Which share of Hg replaced by Zn gives Hg3SeS2 (Cm) a lattice parameter a of 6.99 Å within 0.03 Å? Calculations with PET-OMAD-S in UPET answer this. Runs are restricted to 0, 33.3, 50, 83.3 and 100 %, with no intermediate settings possible.

A first calculation at 0 % returns 7.30 Å.
Too high a value from the first run, made at the outermost setting, leaves one side to search. Running 50 % next yields 6.97 Å.
The tolerance is met, and the search concludes.